Which of 9 crystals that contain germanium has a minimum direct gap of 1.114 eV, to within 0.100 eV? To answer this, the minimum direct gap is calculated for individual candidates in turn, using mBEEF in VASP. The candidates and their volume per atom, as obtained in earlier calculations, are listed in the table below.

\begin{tabular}{lr}
\hline
candidate & volume per atom (Å³) \\
\hline
GeO2 (P3\_121) & 14.090 \\
SiGe3 (P-4m2) & 21.798 \\
GeTe (R3m) & 26.757 \\
SiGeO4 (I-4) & 15.440 \\
Si7Ge (R3m) & 20.183 \\
Be2GeSnAs4 (I-4) & 20.947 \\
TiGeO4 (I-4m2) & 10.958 \\
BeAg2GeS4 (I-4) & 19.881 \\
Ca2GeO4 (I4/mmm) & 11.842 \\
\hline
\end{tabular}

The selection relies on a trend seen in earlier results for crystals that contain germanium: those with a larger volume per atom mostly have a smaller minimum direct gap.

For GeO2, the first candidate, the calculated minimum direct gap is 4.288 eV.

With the result too high, a candidate with a larger volume per atom is selected, namely SiGe3 at 21.798 Å³. It yields 1.177 eV.

This is the crystal that was sought, and the search ends.